We ask which of 15 crystals that contain titanium has a mean nearest-neighbour distance of 2.7808 Å, within 0.0400 Å, and calculate the mean nearest-neighbour distance one candidate at a time with r2SCAN in the unnamed code. We start from the mean atomic mass, which the table gives for each candidate.

```
candidate,mean atomic mass (u)
TiV4Si3 (I4/mcm),42.0
Ti5Nb2N7 (C2/m),37.4
Ba2ZrTiO6 (Amm2),51.0
Ti2AlN3 (C2/m),27.5
Ti2TaW (Heusler),115.1
TiNi4SnO8 (F-43m),37.8
TiTaC2 (I4_1/amd),63.2
TiC (WC type),29.9
Hf5TiTe6 (P-62m),142.2
TiAl2 (I4/mmm),33.9
Ti2Cu (I4/mmm),53.1
Ti2AlRu (P4/mmm),55.9
TiIn (Pmma),81.3
Ti2VWO8 (Cmmm),38.2
TiNb3 (P4/mmm),81.6
```

The search draws on earlier results for crystals that contain titanium, in which the mean nearest-neighbour distance is mostly larger where the mean atomic mass is higher. The first candidate is TiNi4SnO8, and its mean nearest-neighbour distance comes out as 1.9436 Å. Since the value lies below the target, we choose a higher mean atomic mass and calculate Ti2TaW (115.1 u), which gives 2.7807 Å. This crystal is the one the search looks for, so it ends here.